**Which biaxial strain in the (110) plane gives Sn (diamond) the required density**

The task is to find the biaxial strain in the (110) plane at which the density of Sn (diamond) reaches 5.49 g/cm³, within 0.01 g/cm³. r2SCAN calculations in the unnamed code provide the answer. We can run calculations only at -1, -0.5, 0, +0.5 and +1 %.

The search begins at 0 %, which gives 5.57 g/cm³.
The current result is too high, and stretching a crystal usually lowers its density. The search therefore tries +1 % next and obtains 5.49 g/cm³.
This lies within the tolerance around the target of 5.49 g/cm³, so the search stops after two runs.